**Density of ThAu (Cmcm) as a function of biaxial strain in the (001) plane**

The task is to find the biaxial strain in the (001) plane at which the density of ThAu (Cmcm) reaches 14.37 g/cm³, within 0.03 g/cm³. PBEsol calculations in VASP 6.6.1 provide the answer. We can run calculations only at -3, -1.5, 0, +1.5 and +3 %.

Starting at +3 %, the result is 13.90 g/cm³. The current result is too low, and stretching a crystal usually lowers its density. The search therefore tries +1.5 % next and obtains 14.02 g/cm³. A straight line through the last two runs reaches the target at about -2.9 %. The nearest available setting is -3 %, which gives 14.55 g/cm³. From the last two runs, a linear estimate gives about -1.5 %. The closest setting is -1.5 %, and it gives 14.36 g/cm³. That result meets the tolerance, and the search ends after four runs.